The task here is to find the biaxial strain in the (001) plane that brings the mean nearest-neighbour distance of HfO2 (rutile) to 2.0803 Å, with a tolerance of 0.0007 Å. The answer comes from calculations with rSCAN using VASP 6.6.1. Calculations are available only at the following settings: -0.8, 0, +0.8 and +1.6 %.

The search begins at 0 %, where the result is 2.0758 Å.

The value so far is too low. Since stretching a crystal usually moves its atoms apart, the next setting should lie on the side this indicates, so we try +0.8 %. It gives 2.0806 Å.

The result lies within the tolerance, so no further runs are needed.

For exactly 2.0803 Å, interpolation between the runs gives about +0.750 %.